**How we set the minimum direct gap of LaIn2BiO6 (P-3m1) by changing the biaxial strain in the (0001) plane**

We used VASP 6.6.1 with PBEsol0 to work out which biaxial strain in the (0001) plane gave LaIn2BiO6 (P-3m1) a minimum direct gap of 4.234 eV, allowing 0.005 eV either way. The structures we used had already been relaxed with PBEsol, a different method from the one used here. Only the settings -2.4, -1.6, -0.8 and 0 % are admissible for the calculations.

The first run, at 0 %, gave 4.339 eV. That first run, at the outermost setting, gave a value that was too high. Nothing lay past it, so we went the other way to -0.8 %, and the result was 4.298 eV. Going by a straight line through the two latest results, the target sat at roughly -2.05 %. The closest setting on offer was -2.4 %, which came out at 4.235 eV. That was within the tolerance, so we stopped there.